### Finding the share of N replaced by P that gives BN (wurtzite) a desired lattice parameter c

For BN (wurtzite), the share of N replaced by P is sought at which its lattice parameter c comes to 4.2055 Å, within 0.0600 Å, by means of GFN1-xTB calculations performed with tblite 0.8.0. Calculations are available only at 0, 12.5, 50, 87.5 and 100 %, so the answer can be given only in terms of these settings.

Starting at 12.5 %, the first run returns 4.3707 Å. This is too high, and a single run does not show in which direction the setting should move, so a second run is made at 87.5 %, giving 5.1942 Å.

Turning back, since the last step went the wrong way, the next run at 0 % gives 4.2079 Å. No further calculation is required, as this result already lies within the tolerance.